### A target effective electron mass among crystals of space group I4/mmm

Using VASP with r2SCAN, the workflow calculates the effective electron mass of 10 crystals of space group I4/mmm one by one until it finds a value of 0.22 mₑ, within 0.01 mₑ.

The table below lists the minimum direct gap of each candidate, as known from earlier calculations.

```
candidate  minimum direct gap (eV)
K2CdCl4                       4.22
Ca4CBr4                       0.54
CaO2                          3.66
CaSe2                         0.92
CaS2                          1.87
Mg6CdO7                       3.72
NaAgSe                        2.40
Sr2ZnN2                       1.10
Mg6ZnO7                       4.58
SiO2                          6.07
```

In earlier results for crystals of space group I4/mmm, crystals whose minimum direct gap is larger mostly have an effective electron mass that is larger, which serves as a guide for the selection. For Mg6ZnO7, the first crystal calculated, the effective electron mass is 0.45 mₑ. This is too high, so the next candidate should have a smaller minimum direct gap. The choice is CaO2, whose minimum direct gap is 3.66 eV, and it gives 1.33 mₑ. Against the rule of thumb, the result for CaO2 lies further from the target than before, so the minimum direct gap does not account for everything. The search proceeds. Since the result lies above the target, a crystal with a smaller minimum direct gap is taken next: Ca4CBr4, at 0.54 eV, which gives 0.22 mₑ. The result matches the target of 0.22 mₑ within the tolerance, so the search stops with this crystal.